The aim is to find the share of Rh replaced by Ru at which the lattice parameter a of ScRh (CsCl type) reaches 3.1454 Å, within 0.0010 Å. This is determined by calculations with LDA in GPAW. Calculations are available only at the following settings: 0, 33.3, 66.7 and 100 %.

The search starts at 100 %, with a result of 3.1323 Å.

The first run used the extreme setting at one end of the available range, and its value was already too low. Only settings on one side of it could therefore raise the value, and the next run used 33.3 %, which gave 3.1460 Å.

This is within the tolerance, and the search was stopped after two runs.

Between the runs, the interpolated setting for exactly 3.1454 Å is about 36.2 %.